## Target strain normal to the plane for MoSe2 (P6_3/mmc): scan of biaxial strain in the (0001) plane

The strain normal to the plane of MoSe2 (P6_3/mmc) is to reach 0.332 % within 0.080 %. The biaxial strain in the (0001) plane needed is found by calculations with LDA in the unnamed code. Runs are possible only at -1.5, -0.75, +0.75 and +1.5 %.

At +1.5 %: -0.743 %. It is known that a crystal that is stretched in a plane usually gets thinner across it. With the value too low, this favours +0.75 %, which gives -0.391 %. A straight line through the last two runs reaches the target at about -0.79 %. The nearest available setting, -0.75 %, gives 0.380 %. That matches 0.332 % within tolerance, and the search stops here, after three runs.